## Adjustment of pressure toward a set density for Mg3ZnO4 (P4/mmm)

The aim was to find the pressure at which the density of Mg3ZnO4 (P4/mmm) reached 4.68 g/cm³, within 0.02 g/cm³. Calculations with PBEsol in the unnamed code were used. Runs were possible only at 0, 5, 10 and 20 GPa.

The search started at 0 GPa, which gave 4.44 g/cm³. The value so far was too low. Since pressure raises the density, the next run used 5 GPa, which gave 4.57 g/cm³. A straight line through the two latest runs gave about 9.2 GPa for the target, so the next run was at 10 GPa, the closest available. It gave 4.69 g/cm³. As this lay within the tolerance, the search stopped here, having used three runs.